The question is at which biaxial strain in the (001) plane the strain normal to the plane of CoNi3Si8 (Pm-3m) reaches 1.604 %, within 0.200 %. We answer it with PBEsol calculations in VASP 6.6.1. Only -1.5, -0.75, +0.75 and +1.5 % are possible settings for a run here.

The first calculation is at +1.5 %, and it gives −1.537 %. The current value is too low, and a crystal that is stretched in a plane usually gets thinner across it. So the next run uses +0.75 %. The result is −0.782 %.

Drawing a line through the last two points puts the target near −1.62 %. We take −1.5 %, the closest option, and get 1.712 %. This is close enough to 1.604 %, within the tolerance. The search ends after three runs.